Which biaxial strain in the (001) plane gives the wanted in-plane stress for ZrTi6N7 (C2/m)

Target: an in-plane stress of −4.407 GPa for ZrTi6N7 (C2/m), within 0.900 GPa. The setting to vary is the biaxial strain in the (001) plane. All runs use PBEsol in Quantum ESPRESSO. The search is limited to -1.6, -0.8, +0.8 and +1.6 %. Runs cannot be made at any other setting.

First run: at +1.6 %, the value is 8.694 GPa. So far the result is too high. Since more stretching needs more tensile stress, the search moves to +0.8 %. That run gives 4.502 GPa. The last two runs define a straight line. It meets the target near −0.90 %. The run is made at −0.8 %, the nearest setting, and gives −4.737 GPa. The result meets the target of −4.407 GPa within the tolerance. The search stops after three runs.

The table lists all runs described above. They appear in the order they were made.

| strain (%) | in-plane stress (GPa) |
|---|---|
| 1.6 | 8.694 |
| 0.8 | 4.502 |
| −0.8 | −4.737 |